# The elastic constant C33 of crystals of space group R3m and the closest match to a target

Which of 11 crystals of space group R3m has an elastic constant C33 of 417.2 GPa, within 7.0 GPa? The elastic constant C33 is calculated with MACE-MPA-0 in MACE 0.3.16, one candidate at a time.

The table gives the volume per atom of the candidates, known from earlier calculations.

```json
[
  {"candidate": "Zr2NiPtSn2", "volume per atom (Å³)": 20.605},
  {"candidate": "Cd2AgAuSb2", "volume per atom (Å³)": 24.692},
  {"candidate": "ZnRuAs2", "volume per atom (Å³)": 22.000},
  {"candidate": "SnSb7", "volume per atom (Å³)": 32.259},
  {"candidate": "ScCdSbS", "volume per atom (Å³)": 30.949},
  {"candidate": "In8As4P3N", "volume per atom (Å³)": 26.435},
  {"candidate": "Mg5Te4Se", "volume per atom (Å³)": 32.732},
  {"candidate": "Al5As4P", "volume per atom (Å³)": 22.803},
  {"candidate": "TaNb3C3", "volume per atom (Å³)": 12.528},
  {"candidate": "Ge2PbC", "volume per atom (Å³)": 21.122},
  {"candidate": "Al2CoCu", "volume per atom (Å³)": 13.318}
]
```

For crystals of space group R3m, earlier results link a larger volume per atom to a lower elastic constant C33 in most cases. The choice of the next candidate follows this trend.

For the first candidate, Cd2AgAuSb2, the elastic constant C33 comes out as 72.7 GPa.

The result is too low. A crystal with a smaller volume per atom follows, TaNb3C3 at 12.528 Å³, and gives 417.7 GPa.

This is the crystal that was looked for, and the search stops here.